For V2SiC (R-3m), we look for the thickness of a film with (11-20) faces that gives a mean nearest-neighbour distance of 2.1062 Å within 0.0010 Å. The mean nearest-neighbour distance is calculated with PET-OMAD-S, using UPET 0.3.1. Runs can be done at 4.3, 5.7, 7.2 and 8.6 Å, and at no other setting.

Run 1 is at 5.7 Å and gives 2.0857 Å. Too low. A single run does not say which way to change the setting, so the next run is at 4.3 Å. It gives 2.0670 Å. The last step went the wrong way. The next run is on the other side, at 8.6 Å. It gives 2.1060 Å. The result meets the target of 2.1062 Å within the tolerance. The search stops here.